### Selection of crystals of three elements by band gap

This memo describes a search among 10 crystals of three elements for one with a band gap of 6.7 eV, within 0.2 eV. Candidates are calculated one by one with HSE06 in Quantum ESPRESSO. All crystal structures had been relaxed with r2SCAN+D3(BJ) before the present calculations were made. Each candidate is listed below together with its known mean atomic mass.

| candidate | mean atomic mass (u) |
|---|---|
| ZrHfS4 (P-1) | 66.3 |
| Be2Br3Cl (Cm) | 48.9 |
| ZrTiCl8 (P2) | 42.3 |
| ZrHfBr8 (P2) | 90.9 |
| AlPO4 (I-42m) | 20.3 |
| ZnPS3 (C2/m) | 38.5 |
| ScAlCl6 (R3) | 35.6 |
| BeBrCl (Ima2) | 41.5 |
| ZrHfS4 (P1) | 66.3 |
| ZrNCl (R-3m) | 46.9 |

Among crystals of three elements, a higher mean atomic mass has in earlier results mostly gone with a smaller band gap. The choice of candidates is guided accordingly.

The initial candidate is ZrHfBr8, which gives 3.8 eV. With the result too low, a candidate with a lower mean atomic mass is selected, namely ZrHfS4 (P-1) at 66.3 u. It yields 1.6 eV. The calculation for ZrHfS4 (P-1) runs against the rule of thumb, moving the result away from the target. Other influences besides the mean atomic mass must be present. The search continues. To raise the result, the next crystal has a lower mean atomic mass: ScAlCl6, at 35.6 u. Its calculation gives 5.3 eV. Using a linear estimate from the last two results, the target corresponds to a mean atomic mass of about 24.0 u. AlPO4 is closest with 20.3 u, and its calculation yields 6.8 eV. This crystal matches the target of 6.7 eV within the tolerance. The search ends after four runs.